Biaxial strain in the (001) plane as a handle on the band gap of ZnCdGe4O10 (Amm2)

For ZnCdGe4O10 (Amm2), the task is to tune the biaxial strain in the (001) plane until the band gap is 1.620 eV to within 0.010 eV. The calculations were done with r2SCAN in VASP. The atomic positions and cells were relaxed with PBEsol first, and the calculations here were run on those structures. For reference, the setup only allows runs at -2.4, -1.6, -0.8 and 0 %.

At 0 %, the first calculation comes out at 1.526 eV. Since the first run used an extreme setting and its value was too low, the search can only move one way from there. The next run, with -1.6 %, gave 1.661 eV.

The linear estimate from the last two runs is about -1.11 %. I used the nearest available setting, -0.8 %, and got 1.588 eV. The target of 1.620 eV falls between the results for -1.6 % and -0.8 %, two neighbouring settings, yet neither one is close enough. -0.8 % comes nearest at 1.588 eV. Interpolating linearly between them puts the target at roughly -1.15 %.

The table below gathers every run from the steps above, in chronological order.

| strain (%) | band gap (eV) |
|---|---|
| 0 | 1.526 |
| -1.6 | 1.661 |
| -0.8 | 1.588 |